The target is an entropy at 298 K of 12.1 J/(K·mol of atoms) for TiC (rock salt), within 0.4 J/(K·mol of atoms). We calculate with PBEsol in VASP 6.6.1 to locate the share of Ti replaced by Hf that gives it. Runs are available at 0, 25, 50, 75 and 100 % and at no other setting.

At 75 %, the first calculation yields 18.0 J/(K·mol of atoms). Since the value exceeds the target and one run gives no direction, we add a run at 100 %. It returns 19.4 J/(K·mol of atoms). Since the result moves away from the target, we turn to the other side and run at 50 %, which gives 16.3 J/(K·mol of atoms).

Still short of the target, we push on in the same direction to 25 %, which gives 14.2 J/(K·mol of atoms). A straight line through the last two runs reaches the target at about 0 %. The nearest available setting, 0 %, gives 11.9 J/(K·mol of atoms). With this the search reaches 12.1 J/(K·mol of atoms) within the tolerance and stops.